Searching among crystals of space group Cmmm for a given longitudinal speed of sound

We have 11 crystals of space group Cmmm and want one with a longitudinal speed of sound of 7.055 km/s, allowing 0.100 km/s. Calculations with PET-OMat-S in UPET 0.3.1 are made for one candidate at a time. We start from values of volume per atom that were already calculated for every candidate:

| candidate | volume per atom (Å³) |
|---|---|
| LiY2MgNi | 23.109 |
| CaAg2Pt3 | 19.696 |
| YInN2 | 13.923 |
| ScInN2 | 12.293 |
| Al6NiRh2Ru3 | 13.338 |
| Hf3CN2 | 11.958 |
| Zr3VN4 | 11.424 |
| AlIn3Pt2 | 21.349 |
| Al3Fe4Ni | 11.619 |
| Ge3SnS4 | 21.342 |
| Ta3BeGa | 15.526 |

Among crystals of space group Cmmm, a larger volume per atom has mostly gone together with a lower longitudinal speed of sound in earlier results, and this guides our choice.

1. The first candidate is AlIn3Pt2, and its longitudinal speed of sound comes out as 3.584 km/s.
2. Since we are below the target, we choose a crystal with a smaller volume per atom. Zr3VN4, at 11.424 Å³, gives 7.628 km/s.
3. A straight line through the last two results puts the target at a volume per atom of about 12.830 Å³. Among the crystals left, Al6NiRh2Ru3 comes nearest, with 13.338 Å³, and it gives 6.491 km/s.
4. The last two results, joined by a straight line, reach the target at a volume per atom of roughly 12.389 Å³. ScInN2, with 12.293 Å³, is the nearest candidate left, and its result is 7.053 km/s.

The search is finished, since this crystal comes close enough to 7.055 km/s. It took four runs.